Steering the volume per atom of Ni3PtSi4 (Pm) with the strain along [010] under uniaxial stress

This search looks for the strain along [010] under uniaxial stress that gives Ni3PtSi4 (Pm) a volume per atom of 13.008 Å³, within 0.008 Å³. Each run is a calculation with PBE in the unnamed plane-wave code. Runs were possible at a fixed set of values, namely -3, -1.5, 0, +1.5 and +3 %.

The first run, at +3 %, gives 13.125 Å³. So far the value is too high. Physics tells us that stretching a crystal usually gives it more volume. That points the search toward +1.5 %. The run there gives 13.079 Å³.

A linear estimate from the last two runs puts the target near -0.8 %. We run at -1.5 %, the nearest setting. The result is 13.007 Å³. That is within the tolerance, so the search ends here.